**Which of the crystals of space group I4/mmm has the required maximum zone-centre phonon frequency without LO shift**

We seek, among 11 crystals of space group I4/mmm, a crystal whose maximum zone-centre phonon frequency without LO shift is 326.19 cm⁻¹ to within 9.00 cm⁻¹. Each candidate is calculated in turn using PET-MAD-S 1.6 in UPET. The volume per atom of each candidate is known from earlier calculations and is listed below.

```
candidate  volume per atom (Å³)
Cu2AgPt                    13.9
LaCo2Si2                   16.0
Cr2Tl                      15.4
In3AsP2                    21.5
Hf2Cu                      18.4
V2Al                       14.1
Ba2CaCl6                   29.8
LaNi2Si2                   16.2
SnPb4Te5                   34.6
Ba3Hf2Te7                  37.1
Li4AgF5                    10.6
```

Earlier results for crystals of space group I4/mmm show that those with a larger volume per atom mostly have a lower maximum zone-centre phonon frequency without LO shift. This guides the choice of the next candidate. Start with In3AsP2. The result is 246.47 cm⁻¹. This is too low, so a crystal with a smaller volume per atom is tried next: LaNi2Si2, whose volume per atom is 16.2 Å³. It gives 331.56 cm⁻¹. The search therefore ends with this crystal.